The task is to find which of 12 crystals of space group P2_1 comes to a shear modulus of 46 GPa, allowing 2 GPa. The candidates are calculated with PET-OMat-S in UPET, one at a time.

For each candidate, the mean nearest-neighbour distance has been calculated before, and the values are given in the table below.

\begin{tabular}{lr}
\hline
candidate & mean nearest-neighbour distance (Å) \\
\hline
NbMnSn2 & 2.763 \\
RbBiP2Se6 & 2.405 \\
WMoO6 & 1.821 \\
Ga3AsPN & 2.141 \\
Na5AlSe2S2 & 2.562 \\
CuAgPdSn & 2.747 \\
Ni2BiAsP2 & 2.341 \\
LiAgSe & 2.671 \\
ZnTl2Br4 & 2.697 \\
PdPtSiGe & 2.491 \\
NbMnGe2 & 2.543 \\
CrWO6 & 1.754 \\
\hline
\end{tabular}

Earlier results for crystals of space group P2_1 show that those with a larger mean nearest-neighbour distance mostly have a lower value of the shear modulus. This was used to guide the choice of candidates. The first calculation is for PdPtSiGe and gives 40 GPa. The value is too low. The next choice is therefore RbBiP2Se6, which has a smaller mean nearest-neighbour distance of 2.405 Å, and its result is 5 GPa. The result for RbBiP2Se6 moved away from the target, against the rule of thumb, so the mean nearest-neighbour distance is not all that counts. The search goes on from here. Since the result is below the target, a crystal with a smaller mean nearest-neighbour distance is chosen next. This is CrWO6, whose mean nearest-neighbour distance is 1.754 Å, and it gives 52 GPa. A linear estimate points to a mean nearest-neighbour distance of about 1.837 Å. Among the remaining crystals, WMoO6 is closest (1.821 Å). For it, 52 GPa is found. This is too high, so the next candidate has a larger mean nearest-neighbour distance: Ga3AsPN, with 2.141 Å. It gives 55 GPa. Here the rule of thumb fails, because the result for Ga3AsPN moved away from the target. The mean nearest-neighbour distance alone does not decide the outcome, so the search continues. Since the result is above the target, a crystal with a larger mean nearest-neighbour distance is chosen next. This is Ni2BiAsP2, whose mean nearest-neighbour distance is 2.341 Å, and it gives 46 GPa. Since this lies within the tolerance, this crystal is the one being searched for.